Which strain along [010] under uniaxial stress brings the volume per atom of Si4Ge (C2/m) to 21.251 Å³, within 0.020 Å³? PBE calculations in VASP 6.6.1 are made at several settings to find out. The available settings are limited to 0, +1, +2 and +3 %.

The first run, at 0 %, gives 21.007 Å³. It is known that stretching a crystal usually gives it more volume. The value so far being too low, +1 % was chosen next and gave 21.132 Å³. A linear estimate points to roughly +2.0 %, so the next run is at the nearest setting, +2 %. It gives 21.256 Å³. The value is close enough to the target, so no further run is needed. The search took three runs.